Target for this series: a minimum optical phonon frequency of 51.3 cm⁻¹ for Al4Sb2AsP (Pm), within 0.5 cm⁻¹, by adjusting the pressure. Calculations are done with PBE in VASP. The accessible settings are limited to 0, 1.5, 3 and 4.5 GPa, and the answer is therefore confined to these values.

At 0 GPa, the result was 60.5 cm⁻¹.

Because the first run was made at the extreme setting and its result was too high, the search can proceed in one direction only. The run at 1.5 GPa followed and gave 57.7 cm⁻¹.

According to a linear estimate based on the last two runs, the target lies at about 4.9 GPa. The nearest possible setting is 4.5 GPa, and it gave 51.4 cm⁻¹.

The result agrees with the target of 51.3 cm⁻¹ within the tolerance, so no further runs are needed. The search took three runs.

For reference, all runs are collected in the following table in chronological order.

\begin{tabular}{lr}
\hline
pressure (GPa) & min. optical phonon at Γ (cm⁻¹) \\
\hline
0 & 60.5 \\
1.5 & 57.7 \\
4.5 & 51.4 \\
\hline
\end{tabular}